**Biaxial strain in the (0001) plane and the volume per atom of GaAlN2 (P3m1)**

Calculations with PET-OMat-S in UPET show at which biaxial strain in the (0001) plane the volume per atom of GaAlN2 (P3m1) comes to 11.609 Å³, within 0.040 Å³. The calculations can be done at -2.4, -1.2, 0, +1.2 and +2.4 % only.

A first run at +1.2 % gives 11.393 Å³. A value that is too low calls for a change of setting. Since stretching a crystal usually gives it more volume, the change went toward +2.4 %. This gave 11.600 Å³. The result lies within the tolerance. No further runs are needed.